**Tuning the minimum direct gap of GaAlN2 (P4/mmm) by changing the biaxial strain in the (001) plane**

Here we want to know what biaxial strain in the (001) plane brings the minimum direct gap of GaAlN2 (P4/mmm) to 2.233 eV, within a tolerance of 0.040 eV. Each step is a calculation with PBEsol using VASP. Before you choose, check which settings are available. The calculations exist only for -2.4, -1.2, 0, +1.2 and +2.4 %.

As a first run, we take +2.4 %. This gives 1.663 eV. The first run already used a setting at the end of the range, and its value came out too low. That leaves only the settings on one side of it, so the next run uses +1.2 %. It gives 1.925 eV. A straight line through the last two runs reaches the target at about -0.2 %. The nearest available setting is 0 %, which gives 2.212 eV. Here the result matches the target of 2.233 eV within the tolerance, and the search ends.